Sought here is a crystal among 10 crystals that contain magnesium with a volume per atom of 22.491 Å³, within 0.800 Å³. Values come from PBEsol in the unnamed code, one candidate at a time.

Known values of mean atomic mass for the candidates are as follows.

| candidate | structure | mean atomic mass (u) |
|---|---|---|
| MgGeS3 | R-3 | 38.62 |
| MgCd2Se3 | Cmc2_1 | 81.01 |
| LiY3Mg3Ag2 | Amm2 | 62.48 |
| Mg2ZnCdTe4 | P3m1 | 92.10 |
| NaMg2AlTe4 | I-42m | 76.12 |
| MgZnCd2Se4 | I-4 | 78.80 |
| MgGeO2 | P2_1/m | 32.23 |
| Mg4Cd5HgTe10 | C222 | 106.79 |
| MgMoPb2O6 | I4/m | 63.06 |
| MgHg3S3O | P3m1 | 92.28 |

Earlier results for crystals that contain magnesium show that those with a higher mean atomic mass mostly have a larger volume per atom. This guides the choice.

1. A first calculation, for MgMoPb2O6, returns 12.453 Å³.
2. Since the result falls short of the target, MgHg3S3O follows, with a higher mean atomic mass of 92.28 u, and yields 22.284 Å³.

Target reached: MgHg3S3O gives 22.284 Å³, close enough to 22.491 Å³, after two runs in all.